Suppose we need an electron affinity of 4.2 eV, within 0.1 eV, and have 11 films with (100) faces to choose from. Using r2SCAN in VASP, we calculate the electron affinity of one candidate after another.

Earlier calculations give the band gap of each candidate:

| candidate | crystal structure | film | band gap (eV) |
|---|---|---|---|
| InCl(100) | Cmcm | 8.6 Å | 2.01 |
| KH2N(100) | P4_2/ncm | 9.9 Å | 2.55 |
| Ga5Sb3As2(100) | Imm2 | 8.4 Å | 1.01 |
| Sr2TiSnO6(100) | I4/m | 5.6 Å | 3.59 |
| Ga2InAs2P(100) | Imm2 | 8.1 Å | 1.46 |
| SrBrF(100) | P4/nmm | 8.3 Å | 5.05 |
| KAg2AsO4(100) | I-42m | 5.9 Å | 1.29 |
| KAgSb2S4(100) | C2 | 13.6 Å | 1.74 |
| HfSnO4(100) | P2_1/m | 11.3 Å | 2.68 |
| Sc2O3(100) | C2/m | 22.5 Å | 4.30 |
| Sr2MgWO6(100) | I4/m | 5.5 Å | 3.06 |

Earlier results for films with (100) faces show that those with a larger band gap mostly have a smaller electron affinity. We use this to guide the choice.

The first candidate is Sc2O3(100), with an electron affinity of 2.5 eV. The result is below the target, so we move to a smaller band gap. The crystal KH2N(100), at 2.55 eV, gives 1.3 eV. The result for KH2N(100) moved away from the target, against the rule of thumb, so band gap is not all that counts. We continue the search. Since the value is too low, the next candidate has a smaller band gap: KAg2AsO4(100) with 1.29 eV, giving 4.2 eV. That matches 4.2 eV closely enough, and we have found our crystal.